Search over strain along [100] under uniaxial stress for a target minimum direct gap of Si3Ge3N8 (Pm)

The question addressed was at what strain along [100] under uniaxial stress the minimum direct gap of Si3Ge3N8 (Pm) would be 3.18 eV, with a tolerance of 0.01 eV. It was answered by a series of PBE calculations in GPAW. No settings other than -0.5, 0, +0.5 and +1 % could be used for the runs.

The first run, at +1 %, gave 3.15 eV.

Because the opening run sat at an extreme of the range and its result fell short of the target, the search continued from the one side left open. Setting +0.5 % was tried next and yielded 3.18 eV. As this was within the tolerance, the search stopped at that point.